Among 12 crystals of three elements, the one with a minimum direct gap of 1.111 eV is to be found, to within 0.200 eV. The candidates are calculated one at a time in VASP 6.6.1 with r2SCAN. A different method, r2SCAN+D3(BJ), had been used to relax the crystal structures before these calculations were made.

The following table lists the mean atomic mass of each candidate, which is already known.

| candidate | mean atomic mass (u) |
|---|---|
| Sb2Te2S (Cm) | 106.2 |
| LiC2N3 (Cmcm) | 12.2 |
| ZnSn5O6 (Pm) | 62.9 |
| SnAsBr (P3m1) | 91.2 |
| Hf2Se3S (P3m1) | 104.3 |
| Bi2Te2Se (R3m) | 150.4 |
| BiSbTe3 (C2/m) | 142.7 |
| CSO (R3m) | 20.0 |
| AuC2N3 (Cmcm) | 43.8 |
| Mo4Se5S3 (Cm) | 72.9 |
| W2MoS6 (P3m1) | 72.9 |
| SnSeS (P3m1) | 76.6 |

For crystals of three elements, the mean atomic mass and the minimum direct gap have mostly moved in opposite directions in earlier results: a higher mean atomic mass went with a smaller minimum direct gap. The next candidate is chosen on this basis. A value of 1.595 eV is obtained for W2MoS6, the first candidate. The value is too high. The next candidate is therefore SnAsBr, whose mean atomic mass of 91.2 u is higher, and 1.127 eV is found for it. With this crystal the target is reached, so no further candidates need to be calculated.